# A search over biaxial strain in its plane for a chosen effective hole mass of NbReS4 (single layer)

This search concerned the biaxial strain in its plane needed for NbReS4 (single layer) to reach an effective hole mass of 2.958 mₑ, within 0.090 mₑ. The effective hole mass was calculated with PBEsol, using GPAW 26.7.0. Runs were possible at 0, +1.2, +2.4 and +4.8 % and at no intermediate or further settings.

At +4.8 %, the first run gave 1.174 mₑ. At the outermost setting the value was too low. This left the settings on one side only, and of these +1.2 % was taken next. It gave 2.115 mₑ.

That step moved towards the target without reaching it, and a run further on, at 0 %, gave 2.944 mₑ. The result lay within the tolerance of the target, so the search for 2.958 mₑ was complete after three runs.

The runs were recorded as follows, listed in the order of execution.

```
strain (%),hole mass (mₑ)
4.8,1.174
1.2,2.115
0,2.944
```